Among 10 films with (100) faces, I looked for one with an ionisation energy of 4.983 eV within 0.070 eV, calculating the ionisation energy with PBE in the unnamed code for one candidate at a time. Earlier calculations provide the mean nearest-neighbour distance for each of the candidates. These values are collected in the table below.

| candidate | crystal structure | film | mean nearest-neighbour distance (Å) |
|---|---|---|---|
| ZnSiO3(100) | C2/m | 19.9 Å | 1.80 |
| BaCdPF(100) | P4/nmm | 8.7 Å | 2.58 |
| TiS2(100) | Pca2_1 | 12.2 Å | 2.34 |
| Sr2ZrSnO6(100) | P4/mbm | 11.6 Å | 2.13 |
| Al3AsN2(100) | – | 10 Å, As at the surface | 1.97 |
| HfTiO4(100) | C2/m | 6.1 Å | 1.91 |
| GaIn4Bi3As2(100) | I-4m2 | 4.6 Å | 2.74 |
| CuAgAs2S2(100) | Pmn2_1 | 5.8 Å | 2.27 |
| AlIn2As2N(100) | Imm2 | 3.8 Å | 2.25 |
| Al2O3(100) | Pbcn | 10.6 Å | 1.85 |

For films with (100) faces, previous results indicate that the ionisation energy is mostly lower when the mean nearest-neighbour distance is larger. This guided my selection.

The search opened with Al3AsN2(100), which yielded 5.157 eV. The value exceeds the target. I therefore chose a candidate with a larger mean nearest-neighbour distance, namely Sr2ZrSnO6(100) (2.13 Å), and obtained 5.941 eV. The result for Sr2ZrSnO6(100) moved away from the target, contrary to the rule of thumb, so the mean nearest-neighbour distance is evidently not all that matters. I continued the search nonetheless. Since the result is above the target, the next candidate was BaCdPF(100), with a larger mean nearest-neighbour distance of 2.58 Å. This gave 3.687 eV. A straight line through the last two results puts the target at a mean nearest-neighbour distance of about 2.32 Å. Of the remaining candidates, TiS2(100) comes closest, at 2.34 Å, and it gave 4.693 eV. Drawing a straight line through the two most recent points, I expect the target at a mean nearest-neighbour distance of roughly 2.27 Å. I therefore calculated CuAgAs2S2(100), whose mean nearest-neighbour distance of 2.27 Å is the closest left, and obtained 5.003 eV. This matches the target of 4.983 eV within the tolerance, so the search ended here after five runs.